Screening crystals of space group R3 that contain oxygen for a crystal with a given minimum direct gap

Using SCAN in GPAW, we compute the minimum direct gap of 11 crystals of space group R3 that contain oxygen one by one until a candidate reaches 2.53 eV within 0.10 eV. A preceding relaxation with PBE provides the crystal structures used here. We list the known mean atomic mass of the candidates below.

```
candidate,mean atomic mass (u)
YScAlInO6,37.17
NaLiTaNbO6,39.98
YAl3O6,26.58
Mg2GeSnO6,33.59
Sc2AlGaO6,28.26
AlGaIn2O6,42.23
ScAl2GaO6,26.46
Al3InO6,29.18
ScAl2BiO6,40.39
Sc2GaInO6,37.04
ScIn3O6,48.54
```

The choice of candidates follows a trend seen in earlier results for crystals of space group R3 that contain oxygen. In these, a higher mean atomic mass usually comes with a smaller minimum direct gap. NaLiTaNbO6 comes first, with a calculated minimum direct gap of 3.75 eV. Since the result is too high, the next candidate has a higher mean atomic mass. ScIn3O6 (48.54 u) gives 2.59 eV. The search ends with ScIn3O6, whose value of 2.59 eV matches 2.53 eV within the tolerance.